Among 12 crystals of space group C2/m that contain oxygen, one with a volume per atom of 11.752 Å³ (tolerance 0.200 Å³) is sought. Each candidate is calculated in turn at the PW91 level in SIESTA.

The mean atomic mass of each candidate is already known and is listed below.

```
candidate     mean atomic mass (u)
ScInO3                        41.6
Y4NbBi2SbO14                  55.1
Li2Al3AgO6                    24.9
Pb2SO5                        65.8
Ba2SO5                        48.3
Li2Al3AuO6                    32.3
BaMoAs2O8                     42.6
TiZnO3                        32.2
ZrZnO3                        40.9
BaMoP2O8                      35.3
Ba2LaTaO6                     69.1
V2Cd2O7                       39.9
```

Earlier results show that volumes per atom of crystals of space group C2/m that contain oxygen mostly rise with their mean atomic masses. The choice of candidates follows this.

1. The search starts with Ba2LaTaO6, which gives 16.531 Å³.
2. Too high. Moving to a lower mean atomic mass, the next run is BaMoAs2O8 (mean atomic mass 42.6 u), with a result of 15.615 Å³.
3. Since the value is above the target, Li2Al3AgO6 is chosen next for its lower mean atomic mass of 24.9 u. It yields 9.578 Å³.
4. The linear estimate is a mean atomic mass of about 31.3 u. Among the candidates not yet calculated, TiZnO3 is closest with 32.2 u. It gives 11.640 Å³.

This meets the target of 11.752 Å³, so the search ends with this crystal after four runs.